Locating the biaxial strain in the (001) plane at which ZrWMo (Imma) attains a given density

To establish the biaxial strain in the (001) plane that gives ZrWMo (Imma) a density of 11.388 g/cm³ (tolerance 0.008 g/cm³), a series of PBEsol calculations was performed with GPAW 26.7.0. Runs are available at -0.5, 0, +0.5 and +1 % and at no other settings.

The first calculation, at 0 %, gave 11.440 g/cm³.

It is known that stretching a crystal usually lowers its density. With the current value too high, the search moved to +0.5 %, where the result was 11.389 g/cm³. With this value inside the tolerance, the search was concluded.